I need the share of Se replaced by S at which ZrHfSe4 (single layer) has an electron affinity of 5.127 eV, with a tolerance of 0.010 eV. To find it I ran PBE calculations in GPAW 26.7.0 with local orbitals at several settings. The crystal structures were relaxed beforehand with PBEsol. Only the following settings can be run: 0, 37.5, 62.5, 75 and 100 %.

Starting point: 37.5 %, with a result of 5.169 eV.

This is above the target, but one run alone does not show the trend. The second run, at 0 %, gives 5.102 eV.

No setting meets the target. The target of 5.127 eV lies between the results for 0 % and 37.5 %, which are neighbours, but neither is within tolerance. The closest is 0 % with 5.102 eV. A straight line between the two results reaches 5.127 eV at about 14 %.